Using SIESTA with PBE, the ionisation energy is calculated for one of 12 films with (0001) faces after another, until one comes within 0.10 eV of 7.19 eV. All calculations start from structures that had already been relaxed with PBEsol.

Here are the candidates together with their band gap, as found in earlier calculations.

```
candidate          crystal structure                     film  band gap (eV)
GeSb2Te2Se2(0001)               R-3m                   13.0 Å           0.49
Y2O3(0001)                      R-3c                   14.9 Å           2.89
Al3GaO6(0001)                      –   9 Å, Ga at the surface           4.07
Si3N4(0001)                   P6_3/m                    4.4 Å           1.20
AlGaO3(0001)                     R-3                    8.8 Å           3.78
Sc2O3(0001)                     R-3c                    4.7 Å           2.71
MgTi2GeO6(0001)                    –   9 Å, Ge at the surface           2.48
Al8In2O15(0001)                    –  11 Å, In at the surface           2.25
Ga2O3(0001)                     R-3c                    6.7 Å           3.18
MgTiO3(0001)                       –   9 Å, Mg at the surface           3.68
GeSn(0001)                      R-3m          7.1 Å, H-capped           0.28
InCu3O2(0001)                   R-3m                   13.1 Å           0.31
```

In earlier results for films with (0001) faces, the ones with a larger band gap mostly had a higher ionisation energy as well. This serves as a guide for the search.

Starting with GeSn(0001), the calculation gives 4.51 eV. The value falls short, so the search turns to Ga2O3(0001), whose band gap is larger at 3.18 eV. Its result is 7.13 eV. The result falls within the tolerance, so this crystal is the answer and no more candidates need checking.